## Finding the biaxial strain in the (001) plane that gives V2WO6 (P4_2/mnm) a chosen density

This search uses PBEsol in the unnamed plane-wave code to find the biaxial strain in the (001) plane at which V2WO6 (P4_2/mnm) reaches a density of 6.913 g/cm³ within 0.007 g/cm³. The calculations can only be run at the following settings: -2.4, -1.6, -0.8 and 0 %.

The first run, at -2.4 %, gives 7.017 g/cm³. The result so far is too high. Since stretching a crystal usually lowers its density, the next setting should lie on the side that corrects this, so we ran -0.8 %, which gave 6.910 g/cm³.

This meets the target within the tolerance, and the search stops here. All together, two runs were made. To reach 6.913 g/cm³ exactly, one would need about -0.845 %, as interpolation between the runs shows.